At what strain along [1-100] under uniaxial stress does the volume per atom of Al2CS (R3m) reach 15.35 Å³, within 0.01 Å³? Calculations with PET-OMAD-S in UPET are used to answer this. Calculations are available only at -1, -0.5, 0, +0.5 and +1 %.

At 0 %, the first run yields 15.31 Å³. Given that stretching a crystal usually gives it more volume and that the present value is too low, the next run uses +0.5 %. Its result is 15.35 Å³. This run is within the tolerance, and the search concludes after two runs.